# Worked example: searching sheets that contain arsenic for a given minimum direct gap

Using the unnamed code and PBE+D3(BJ), the minimum direct gap of 11 sheets that contain arsenic is calculated candidate by candidate until one reaches 4.201 eV within 0.070 eV. For each candidate, the mean nearest-neighbour distance from earlier calculations is listed here.

| candidate | form | mean nearest-neighbour distance (Å) |
|---|---|---|
| LuTlAsCl | single layer | 2.82 |
| As2Se3 | single layer | 2.53 |
| TiAsCl | 2 layers | 2.50 |
| As2O3 | 2 layers | 1.81 |
| GeAsSe | 3 layers | 2.41 |
| Hg3AsSe3SI | 2 layers | 2.52 |
| AsPS3 | 2 layers | 2.17 |
| In2Bi2As3Br3 | single layer | 2.73 |
| CaAsTe3 | single layer | 2.70 |
| SiGe5AsP5 | single layer | 2.34 |
| As2Te3 | 3 layers | 2.74 |

Here we rely on earlier results for sheets that contain arsenic, in which a larger mean nearest-neighbour distance mostly goes together with a smaller minimum direct gap.

A first calculation on TiAsCl returns 0.814 eV. As the value falls short of the target, the next candidate should have a smaller mean nearest-neighbour distance. This is As2O3, at 1.81 Å, which gives 4.173 eV. Since this crystal meets the target, the search is complete after two runs.